### Finding a crystal with a given density of states near the Fermi level among films with (110) faces

Aim of this series: pick out, from 14 films with (110) faces, a crystal with a density of states near the Fermi level of 0.36 states/eV per atom within 0.05 states/eV per atom, calculating one candidate at a time with PBE in Quantum ESPRESSO 7.5. The mean nearest-neighbour distance of each candidate was already known from earlier calculations:

| candidate | crystal structure | film | mean nearest-neighbour distance (Å) |
|---|---|---|---|
| TiAlNi2(110) | Heusler | 4.2 Å | 2.407 |
| LiSc2Pt(110) | Heusler | 7.0 Å | 2.787 |
| HfTaSi(110) | Fmmm | 8.9 Å | 2.654 |
| MnAl2Cu(110) | P4/mmm | 8.0 Å | 2.567 |
| MoN(110) | I4/mmm | 8.0 Å | 2.013 |
| Al2NiCu(110) | P4/mmm | 8.3 Å | 2.491 |
| TaAlRu2(110) | P4/mmm | 6.6 Å | 2.612 |
| MoB4(110) | Immm | 7.6 Å | 1.825 |
| MnNiAs(110) | half-Heusler | 8.0 Å | 2.397 |
| Ni2AuIr(110) | Pmmm | 6.5 Å | 2.559 |
| Pt4Ru(110) | I4/mmm | 7.8 Å | 2.661 |
| LaNiSi(110) | I4_1md | 4.4 Å | 2.420 |
| PdPt(110) | I4_1/amd | 7.0 Å | 2.674 |
| PtRhPb4(110) | Cmme | 5.1 Å | 2.747 |

Previous results for films with (110) faces had shown that the density of states near the Fermi level was mostly higher where the mean nearest-neighbour distance was larger. This was used to pick candidates. Run 1 was on LiSc2Pt(110). The density of states near the Fermi level came to 1.19 states/eV per atom. Above target, so the search went to MnNiAs(110), whose mean nearest-neighbour distance of 2.397 Å is smaller. Result: 0.41 states/eV per atom. The value fell within the tolerance, so the search ended with this crystal.